**Locating a crystal with a chosen volume per atom among crystals that contain caesium**

The question here is which of 9 crystals that contain caesium has a volume per atom of 19.729 Å³ to within 0.900 Å³. We calculate the volume per atom candidate by candidate with r2SCAN, using VASP.

The mean atomic mass of each candidate is already available, as the following table shows.

| candidate | mean atomic mass (u) |
|---|---|
| Cs2AuPBr6 (P4/mmm) | 97.3 |
| CsPt2Se3 (R-3m) | 126.7 |
| Cs2RbBiH6 (Fm-3m) | 56.6 |
| CsCdH3 (cubic perovskite) | 49.7 |
| CsKMgSe2 (P-4m2) | 70.9 |
| CsCdAs3O6 (R3) | 51.5 |
| Cs3AuS (P6_3/mmc) | 125.6 |
| CsSnP (P4/nmm) | 94.2 |
| CsRb3Pt2Cl12 (P-4m2) | 66.9 |

In earlier results for crystals that contain caesium, candidates with a higher mean atomic mass mostly also had a larger volume per atom, so we let the mean atomic mass steer the search.

The search starts with CsRb3Pt2Cl12, which gives 28.247 Å³.

Being above the target, this calls for a candidate with a lower mean atomic mass. CsCdH3, at 49.7 u, gives 15.924 Å³.

A linear estimate from the two latest results points to a mean atomic mass around 55.0 u, and Cs2RbBiH6 (56.6 u) is the nearest candidate still left. It gives 24.095 Å³.

From a linear estimate based on the last two results, the target corresponds to a mean atomic mass near 52.9 u. The closest remaining candidate is CsCdAs3O6 (51.5 u), which yields 20.105 Å³.

That result lies within the tolerance, which makes this crystal the one sought. The search took four runs in total.